The question addressed is at which pressure the lattice parameter a of YCoIr4 (Cmmm) comes to 5.2707 Å, within 0.0070 Å. It is answered with r2SCAN calculations in VASP 6.6.1. Runs are possible only at the following settings: 0, 2.5, 5 and 10 GPa.

The initial calculation is performed at 10 GPa and yields 5.2535 Å. Because pressure usually shortens the lattice parameters, and the value so far is too low, the search was moved to 5 GPa. A value of 5.2869 Å was found. The search ends without a setting being found. The results for 5 GPa and 10 GPa, which are neighbours among the available settings, enclose 5.2707 Å, yet both lie outside the tolerance. 5 GPa comes closest, at 5.2869 Å. By linear interpolation, 5.2707 Å would be reached at about 7.4 GPa.